Calculations with PBE in VASP 6.6.1 are used to find the share of Ge replaced by C at which the lattice parameter b of Si4Ge5Sn (Cm) equals 3.2896 Å within 0.0300 Å. Only the settings 0, 20, 60, 80 and 100 % are available for calculation, and no values in between can be run.

At 20 %, the first calculation gives 3.8463 Å. Since the result is too high and a single run says nothing about direction, 60 % is tried next. The result is 3.4454 Å. Drawing a straight line through the last two results puts the target near 76 %. The run at 80 %, the nearest setting, gives 3.2734 Å. This is within the tolerance. The search is complete after three runs.